Finding the biaxial strain in the (110) plane that gives Rb2LaAgCl6 (Fm-3m) a chosen in-plane stress

For Rb2LaAgCl6 (Fm-3m), we look for the biaxial strain in the (110) plane at which the in-plane stress equals 0.267 GPa within 0.030 GPa. Each run uses r2SCAN in GPAW. The setting must come from the list -1.5, -0.75, +0.75 and +1.5 %, as these are the only values at which a run is possible.

At -0.75 %, the starting point, the calculation yields -0.221 GPa. So far the value is too low. Given that more stretching needs more tensile stress, the search turns to +0.75 %, where the calculation yields 0.190 GPa. The last step goes the right way but not far enough, so we move on to +1.5 %. It gives 0.319 GPa. The target 0.267 GPa falls between the results for +0.75 % and +1.5 %, which neighbour each other among the settings. Since neither result lies within the tolerance, the search ends with +1.5 % as the closest setting, at 0.319 GPa. A straight line between the two results reaches the target near +1.20 %.